Here I determine the share of Be replaced by Zn at which Be (hcp) reaches a basal-plane product of resistivity and mean free path of 15.823 ×10⁻¹⁶ Ω m², within 0.400 ×10⁻¹⁶ Ω m², by calculation with PBEsol in VASP. The settings available to me are 0, 50, 83.3 and 100 %, and nothing in between.

My first calculation is at 83.3 %, and the result is 14.209 ×10⁻¹⁶ Ω m².

Since the result is too low and a single run shows no direction, I add a run at 50 %. It yields 15.662 ×10⁻¹⁶ Ω m². That is close enough to the target of 15.823 ×10⁻¹⁶ Ω m², and I stop.